## Finding the share of Al replaced by In that gives GaAlP2 (Pm) the wanted mean nearest-neighbour distance

We want the share of Al replaced by In at which GaAlP2 (Pm) has a mean nearest-neighbour distance of 2.381 Å, within 0.003 Å. The calculations for this are done with PBEsol in SIESTA. The available settings are 0, 25, 50, 75 and 100 %, and runs can only be done at these values.

For a start, we try 100 %, which gives 2.427 Å. Here is what we know so far: the first run used the end of the range, and its value is too high. The remaining settings all lie on one side of it. Trying 50 % next, we get 2.394 Å. With a straight line through the two latest results, we expect the target near 30 %. The nearest setting we have is 25 %, and there we get 2.381 Å. That is close enough to the target of 2.381 Å, so the search stops here after three runs.